The question is which of 11 crystals that contain silicon has a band gap of 1.521 eV, within 0.200 eV. The band gap is calculated with mBJ in VASP, for one candidate at a time. The crystal structures had been relaxed with PBEsol before these calculations.

For each candidate, the known mean atomic mass is listed below.

| candidate | structure | mean atomic mass (u) |
|---|---|---|
| TiSi2SnO8 | I-4m2 | 29.23 |
| MgZnSiSnO6 | R3 | 33.25 |
| MnSiN2 | Pna2_1 | 27.76 |
| HfZn4SiO8 | I-4 | 42.58 |
| Si5Ge7 | Cm | 54.07 |
| K2SiF6 | Fm-3m | 24.47 |
| SiSnC2 | R3m | 42.70 |
| SiGeN2O | P2_1 | 28.95 |
| Mg2SiO4 | spinel | 20.10 |
| TiSi2SnO8 | Immm | 29.23 |
| SiGe9 | R3m | 68.18 |

Earlier results for crystals that contain silicon show that those with a higher mean atomic mass mostly have a smaller band gap. This guides the choice.

1. The search starts with SiGeN2O. It gives 5.364 eV.
2. The result is too high. The next candidate is SiSnC2, with a higher mean atomic mass of 42.70 u. It gives 1.629 eV.

So this crystal meets the target of 1.521 eV. The search stops.